Selecting from crystals that contain zirconium by formation energy

One candidate at a time, the formation energy of 11 crystals that contain zirconium is calculated with HSE06 in the unnamed code until one lies within 0.100 eV/atom of -3.924 eV/atom. From earlier calculations, the mean nearest-neighbour distances of the candidates are as follows.

```
candidate            mean nearest-neighbour distance (Å)
MgZrO3 (R-3)                                      2.0366
ZrTi3Ge2 (I4mm)                                   2.6898
ZrGe2 (Cmcm)                                      2.6758
Ba2ZrGeO6 (P4/mmm)                                2.1316
Ba2ZrSnO6 (P4/mmm)                                2.2371
MgZrF6 (R-3)                                      1.9903
ZrGa2 (Cmcm)                                      2.7507
Zr4Ti4Ag3Au (I4mm)                                2.8397
Ba3Zr2PbO9 (P-3m1)                                2.2668
ZrHf2SiC4 (P3m1)                                  2.0519
Zr3Ti3SiGe2 (P-62m)                               2.6698
```

In earlier results for crystals that contain zirconium, the formation energy is mostly higher where the mean nearest-neighbour distance is larger. This is used to choose the next candidate.

Starting with ZrGa2, the calculation gives -0.505 eV/atom. Since the result is above the target, the next candidate has a smaller mean nearest-neighbour distance. The choice is MgZrF6 (1.9903 Å), which gives -3.879 eV/atom. That value lies close enough to -3.924 eV/atom, and this crystal ends the search after two runs.